# Adjustment of biaxial strain in the (001) plane to reach a target volume per atom in InPd (CsCl type)

To establish the biaxial strain in the (001) plane that gives InPd (CsCl type) a volume per atom of 17.570 Å³, within 0.009 Å³, a series of PET-MAD-S 1.6 calculations is run in UPET 0.3.1. Calculations are available only at 0, +1, +2 and +3 %.

The first run, at 0 %, gives 17.553 Å³. So far the result is too low. It is known that stretching a crystal usually gives it more volume. The search therefore moves to +1 %, and the result there is 17.598 Å³. The search ends without a setting that satisfies the tolerance. Settings 0 % and +1 % are neighbours, and the target of 17.570 Å³ lies between their results. Of these, 0 % comes closest, at 17.553 Å³. Interpolating linearly, the target would be reached near +0.4 %.